### Crystals of space group P-4m2: selection by basal-plane lattice thermal conductivity at 300 K

Among 14 crystals of space group P-4m2, a crystal with a basal-plane lattice thermal conductivity at 300 K of 72.41 W/(m K) ± 3.00 W/(m K) is sought. Candidates are calculated one by one with PBEsol in VASP.

Values of the Debye temperature from earlier calculations are given for each candidate in the table below.

```
candidate   elastic Debye temperature (K)
GeSiC2                             881.05
AlInAs2                            293.06
MgZnS2                             340.93
ZnBeS2                             476.61
Zn3CdO4                            323.01
Cd2TeSe                            169.30
Si3Ge                              520.86
MgZnSe2                            249.02
ZnSnAs2                            270.04
MgZnO2                             462.92
Cd2TeS                             179.68
Al3AsP2                            469.21
ZnCdTe2                            187.37
ScAl2Ga3N6                         601.61
```

For crystals of space group P-4m2, earlier results indicate that the basal-plane lattice thermal conductivity at 300 K is mostly higher when the Debye temperature is higher. This is used to select candidates. Starting with ZnBeS2 gives 33.30 W/(m K). This is too low, so a crystal with a higher Debye temperature is next: ScAl2Ga3N6, with a Debye temperature of 601.61 K. It gives 76.72 W/(m K). From the last two results, a linear estimate places the target at a Debye temperature of about 589.20 K. The candidate nearest to this is Si3Ge, with a Debye temperature of 520.86 K. It gives 73.48 W/(m K). This is within the tolerance of the target, so this crystal is the one sought.